### Matching a desired band gap within a set of crystals that contain zinc

This search goes through 10 crystals that contain zinc to find one with a band gap of 0.4 eV within 0.1 eV. The calculations use PBE in FLEUR, one crystal at a time. The crystal structures used here had been relaxed beforehand with PBEsol. To guide the choice, the table below gives the known mean atomic mass of every candidate.

```
candidate              mean atomic mass (u)
Zn2SeS (P-4m2)                           60
Mg5Zn3O8 (I4/mmm)                        28
MgZnTl2H6 (Fm-3m)                        50
CaZnTe2 (R-3m)                           90
CaHf4Zn2SnO12 (Immm)                     60
MgZnPt (Imma)                            95
ZnHgO2 (P3m1)                            74
Mg2ZnCdO4 (P3m1)                         36
Mg2ZnCdSe4 (R-3m)                        68
La2Zn3Ni4Ge3 (P6/mmm)                    77
```

Earlier results for crystals that contain zinc show that those with a higher mean atomic mass mostly have a smaller band gap. This guides the choice of the next candidate. The search begins with CaHf4Zn2SnO12. Its calculated band gap is 3.6 eV. This is too high, so a crystal with a higher mean atomic mass is next: MgZnPt, whose mean atomic mass is 95 u. It gives 0.0 eV. A straight line through the last two results places the target at a mean atomic mass of about 91 u. The closest remaining candidate is CaZnTe2 (90 u), which gives 0.4 eV. This crystal is the one sought, and the search ends with three runs in total.